Calculations with VASP at the MS0 level are used to find the share of Si replaced by In at which SiS2 (P2_1/c) has a maximum gap near the Fermi level of 2.953 eV ± 0.070 eV. Input structures: relaxed with r2SCAN+D3(BJ). Runs exist for 0, 6.25, 12.5 and 25 % only. Other settings are not covered.

Starting value: 3.477 eV at 6.25 %. The result is too high. A second point at 0 % is needed to establish the direction. It gives 3.686 eV. From the last two points, a straight line predicts the target at about 21.9 %. Running at 25 %, the nearest available value, gives 2.339 eV. The last two runs, joined by a straight line, give an estimate of 13.6 %. At 12.5 %, the nearest setting available, the result is 2.943 eV. This value meets the target within the tolerance, and the search is finished after four runs.